## Finding the strain along [0001] under uniaxial stress that gives MnCdTeSe (R3m) a wanted mean nearest-neighbour distance

The aim is to find the strain along [0001] under uniaxial stress at which MnCdTeSe (R3m) has a mean nearest-neighbour distance of 2.6193 Å, to within 0.0005 Å. Runs are made with PBEsol in Quantum ESPRESSO. Only the following settings can be run: -1, 0, +1 and +2 %.

A first calculation at +1 % gives 2.6255 Å. Current value: too high. Because stretching a crystal usually moves its atoms apart, the search moves toward −1 %. Result: 2.6195 Å. With this, the target 2.6193 Å is met within the tolerance. The search is complete.